Target: an effective hole mass of 1.65 mₑ (within 0.01 mₑ) for KTlO (C2/m). The strain along [010] under uniaxial stress is varied and each setting is calculated with TASK in VASP 6.6.1. Structures used here come from an earlier relaxation with PBEsol. Calculations are available only at -3.6, -2.4, -1.2 and 0 %.

The first run, at 0 %, gives 1.82 mₑ. Because the first run, at the end of the range, gave too high a value, all remaining candidates lie on one side. The next is -2.4 %, with a result of 1.71 mₑ.

A straight line through the last two runs reaches the target at about -3.7 %. The nearest available setting, -3.6 %, gives 1.65 mₑ. This satisfies the tolerance. No more settings are tried.